## How the strain along [100] under uniaxial stress sets the density of Al3Ga2InN6 (Cm)

Using PBEsol in Quantum ESPRESSO 7.5, we will search for the strain along [100] under uniaxial stress at which the density of Al3Ga2InN6 (Cm) comes to 4.984 g/cm³, allowing a deviation of 0.005 g/cm³. You cannot pick any value you like here. Runs are possible at -1.5, 0, +1.5 and +3 %, and at no other settings.

The first calculation, at 0 %, gives 5.055 g/cm³.
So far the value is too high. Since stretching a crystal usually lowers its density, the next setting should lie on the side this points to, so we try +1.5 %. It gives 5.018 g/cm³.
Next, we draw a straight line through the last two points. It meets the target near +2.9 %, so we run at +3 %, the closest setting, and get 4.982 g/cm³.
Here the result matches the target of 4.984 g/cm³ within the tolerance, and the search ends.